## Search among films with (10-10) faces for a target ionisation energy

Which of 10 films with (10-10) faces has an ionisation energy of 7.6 eV, within 0.1 eV? The ionisation energy is calculated with LDA in PySCF 2.15.1, one candidate at a time. Before these calculations, all structures had been relaxed with PBEsol.

Known values of the band gap, from previous calculations, for all candidates:

| candidate | crystal structure | film | band gap (eV) |
|---|---|---|---|
| GaN(10-10) | wurtzite | 11.0 Å | 1.6 |
| HgS(10-10) | P3_221 | 11.9 Å | 1.4 |
| CdS(10-10) | NiAs type | 9.9 Å | 0.6 |
| AlSb(10-10) | wurtzite | 11.3 Å | 1.0 |
| LiBr(10-10) | wurtzite | 3.6 Å | 5.2 |
| Sn3Se2S(10-10) | P-3m1 | 14.4 Å | 0.2 |
| CdTe(10-10) | wurtzite | 15.9 Å | 1.1 |
| Sn3Te2S(10-10) | P-3m1 | 7.5 Å | 0.4 |
| Ca2HN(10-10) | P-3m1 | 9.0 Å | 1.4 |
| ZnSe(10-10) | wurtzite | 3.4 Å | 2.3 |

For films with (10-10) faces, earlier results link a larger band gap to a higher ionisation energy in most cases. Candidates are chosen with this in mind. The search starts with GaN(10-10), which gives 6.1 eV. The result falls short of the target. Next comes ZnSe(10-10), whose band gap is larger at 2.3 eV. Result: 5.8 eV. With ZnSe(10-10), the value moved away from the target instead of toward it. The band gap is only a rough guide. The search proceeds. Since the value is below the target, the search moves to a larger band gap. LiBr(10-10), at 5.2 eV, yields 7.6 eV. With this result inside the tolerance, the crystal is identified and the search is complete after three runs.